Which of 11 films with (001) faces has an electron affinity of 1.79 eV, within 0.10 eV? Each candidate is calculated in turn. The calculations use PBE in CP2K.

The band gap of every candidate is known from earlier calculations. It is listed below.

\begin{tabular}{lrrr}
\hline
candidate & crystal structure & film & band gap (eV) \\
\hline
CaBr2(001) & – & 11 Å, Ca at the surface & 4.07 \\
AlN(001) & rock salt & 6.1 Å & 3.43 \\
Hf3W2O10(001) & – & 8 Å, W at the surface & 0.39 \\
ScAlO3(001) & Pnma & 9.9 Å & 3.51 \\
ZnF2(001) & rutile & 4.8 Å & 3.92 \\
LaLuO3(001) & Pnma & 5.8 Å & 2.94 \\
GeO2(001) & – & 7 Å, Ge at the surface & 0.50 \\
TiO2(001) & Pbcn & 4.9 Å & 2.47 \\
MgF2(001) & rutile & 9.3 Å & 6.15 \\
Ca2MgO3(001) & – & 14 Å, Mg at the surface & 2.71 \\
ScInO3(001) & C2/m & 13.3 Å & 2.52 \\
\hline
\end{tabular}

Earlier results for films with (001) faces show a trend. Those with a larger band gap mostly have a smaller electron affinity. This guides the choice. The rule applies only to films with (001) faces. The opening candidate is Ca2MgO3(001), with a result of 2.72 eV. The result is too high. Next comes ZnF2(001), with a larger band gap of 3.92 eV. Its value is 4.06 eV. The value for ZnF2(001) lies further off than before. Other things besides the band gap matter. The search proceeds. Since the result exceeds the target, the next candidate has a larger band gap. I took MgF2(001) (6.15 eV) and obtained 1.82 eV. That is the crystal looked for. No further candidates are needed.